The ionisation energy of films with (11-20) faces and the search for a given value

Which of 11 films with (11-20) faces has an ionisation energy of 5.15 eV, within 0.09 eV? To find out, I calculated the ionisation energy of the candidates one at a time with r2SCAN in VASP 6.6.1. For the structures themselves, I relied on an earlier relaxation with PBEsol. From earlier calculations, the band gap of every candidate is already known. The values are as follows.

```
candidate          crystal structure                    film  band gap (eV)
NaSnN(11-20)                  P6_3mc                  10.0 Å           0.87
AlBN2(11-20)                       –  7 Å, Al at the surface           2.89
AlGa3As2P2(11-20)                R3m                   7.9 Å           1.39
BaLiBi(11-20)                  P-6m2                   9.7 Å           0.40
HfTeO(11-20)                    P3m1                   5.3 Å           1.32
CdZnS2(11-20)                      –   8 Å, S at the surface           2.67
SrZn2SbAs(11-20)                P3m1                   6.5 Å           0.90
GeSn4Te5(11-20)                 R-3m                   4.4 Å           0.74
KGdS2(11-20)                    R-3m                   8.1 Å           2.60
Si2GeSn(11-20)                  P3m1         8.1 Å, H-capped           1.61
Al2AsP(11-20)                    R3m                  17.7 Å           1.30
```

Among films with (11-20) faces, a larger band gap has mostly gone together with a higher ionisation energy in earlier results, and this guided the search.

The first candidate was BaLiBi(11-20), for which the ionisation energy came out as 2.79 eV. The result being too low, the next candidate was KGdS2(11-20), which has a larger band gap (2.60 eV). It gave 4.73 eV. Since this falls short of the target, I turned to a crystal with a larger band gap, namely AlBN2(11-20) (2.89 eV), and obtained 5.12 eV. The search can stop here, as this crystal matches the target value, 5.15 eV.